For Cr2PtTe4Se2 (P3m1), the mean nearest-neighbour distance depends on the biaxial strain in the (0001) plane. Runs with rev-vdW-DF2 in VASP 6.6.1 are used to find where it equals 2.622 Å, within 0.002 Å. The available runs are limited to -1.5, 0, +1.5 and +3 %.

Starting at +3 %, we obtain 2.647 Å. The current value is too high. Since stretching a crystal usually moves its atoms apart, the setting should move accordingly. The next run uses 0 %. Its value is 2.622 Å. The result falls within the tolerance around the target. The search is complete after two runs.